For Zr2Sn2SeS7 (P3m1), the pressure is sought at which the volume per atom comes to 22.68 Å³, with a tolerance of 0.06 Å³. Each run is an r2SCAN+rVV10 calculation in VASP. Calculations are available only at 0, 0.5, 1 and 2 GPa.

The search starts at 2 GPa, where the result is 22.17 Å³.

So far the value is too low. It is known that pressure lowers the volume per atom. The next run accordingly used 0.5 GPa and obtained 23.01 Å³.

A straight line through the last two runs reaches the target at about 1.09 GPa. The nearest available setting is 1 GPa, which gives 22.69 Å³.

This satisfies the tolerance around the target 22.68 Å³, and the search concludes after three runs.